### Screening of crystals of the Cu3Au type for a target bulk modulus

Calculations with PBE in VASP are made, candidate by candidate, to find which of 11 crystals of the Cu3Au type reaches a bulk modulus of 124.25 GPa within 6.00 GPa. For each candidate, the volume per atom has been obtained in earlier calculations. The values are as follows.

```
candidate	volume per atom (Å³)
Ag3Pd	17.10
Co3Pd	12.11
Fe3Sn	13.85
ScPd3	16.10
Ni3Rh	11.84
LaBi3	31.66
LiPd3	14.59
GdTl3	27.76
NiRh3	13.44
MnZn3	13.96
Ni3Ge	11.46
```

The choice is guided by earlier results for crystals of the Cu3Au type, in which a larger volume per atom mostly came with a lower bulk modulus.

1. The first candidate is MnZn3, with a calculated bulk modulus of 84.22 GPa.
2. With the result too low, Ni3Ge is calculated next, as its volume per atom of 11.46 Å³ is smaller. The value obtained is 189.01 GPa.
3. The last two results, joined by a straight line, point to a volume per atom of about 13.00 Å³. The candidate NiRh3, with 13.44 Å³, lies closest and gives 233.43 GPa.
4. The result for NiRh3 moved away from the target, against the rule of thumb, so the volume per atom is not all that counts. The search is continued. With the result too high, Fe3Sn is calculated next, as its volume per atom of 13.85 Å³ is larger. The value obtained is 124.22 GPa.

The crystal sought is thereby found, and no further candidates are examined.